Matching a desired maximum zone-centre phonon frequency without LO shift among crystals that contain selenium

The task is to pick out, among 16 crystals that contain selenium, one with a maximum zone-centre phonon frequency without LO shift of 492.7 cm⁻¹, within 10.0 cm⁻¹. Each candidate is calculated in turn with PET-OMAD-S in UPET 0.3.1.

The mean atomic mass of all candidates is already available and is shown below.

| candidate | structure | mean atomic mass (u) |
|---|---|---|
| Zn2CdTeSe2 | P3m1 | 88.12 |
| AlCuSe2 | I-42d | 62.12 |
| Mg4TeSe2S | P3m1 | 51.85 |
| MgZn2Se3 | I-4m2 | 65.33 |
| MgIn4CdSe8 | F-43m | 87.70 |
| Ge4TeSe2S | C2/m | 76.02 |
| Hg5TeSe4 | Imm2 | 144.64 |
| W2Se3O3 | Cmmm | 81.57 |
| Cd3SeS2 | P-3m1 | 80.05 |
| MgBeSe2 | P3m1 | 47.81 |
| Cd2Hg3Se2S3 | R3m | 108.07 |
| CdHg3Te2Se2 | Pm | 140.92 |
| CuAgHgSiSe4 | I-4 | 89.50 |
| Zn2Cd6Se5S3 | R3m | 81.02 |
| Cd6Hg2Se5S3 | R3m | 97.92 |
| BiSb3Te4Se2 | Cm | 124.26 |

In earlier calculations on crystals that contain selenium, a higher mean atomic mass has mostly been accompanied by a lower maximum zone-centre phonon frequency without LO shift, which gives the search a sensible direction. To start with, CuAgHgSiSe4 is calculated and gives 394.6 cm⁻¹. The result falls short, which calls for a crystal with a lower mean atomic mass. The choice falls on MgZn2Se3, at 65.33 u, and the calculation gives 315.4 cm⁻¹. Contrary to the rule of thumb, MgZn2Se3 lands further from the target, a reminder that the mean atomic mass does not tell the whole story. The search continues from here. Being too low, the result points towards a lower mean atomic mass, so Mg4TeSe2S is tried next. Its mean atomic mass is 51.85 u, and it yields 358.1 cm⁻¹. The value lies below the target. A lower mean atomic mass is needed, and MgBeSe2, with 47.81 u, gives 498.2 cm⁻¹. That falls inside the tolerance, so this is the crystal the search set out to find.